The search covers 8 crystals of space group P-62m that contain phosphorus, with a target Young's modulus of 103.23 GPa and a tolerance of 2.00 GPa. The Young's modulus of one candidate at a time is calculated with PBEsol in VASP.

For each candidate, the mean nearest-neighbour distance from previous calculations is given in the table below.

\begin{tabular}{lr}
\hline
candidate & mean nearest-neighbour distance (Å) \\
\hline
CaCuP & 2.63 \\
SrP & 2.67 \\
NaSrP & 2.99 \\
Ca3Ag3As2P & 2.78 \\
NaCaP & 2.88 \\
BaNaP & 3.10 \\
CaLiP & 2.74 \\
LiRuP & 2.37 \\
\hline
\end{tabular}

The choice of candidates follows a trend seen in earlier results for crystals of space group P-62m that contain phosphorus, where a larger mean nearest-neighbour distance mostly goes with a lower Young's modulus. The first candidate is CaCuP, with a calculated Young's modulus of 120.53 GPa. Since the value exceeds the target, a crystal with a larger mean nearest-neighbour distance is chosen next. This is CaLiP, at 2.74 Å, which gives 102.44 GPa. This matches the target within the tolerance, so this crystal is the one sought.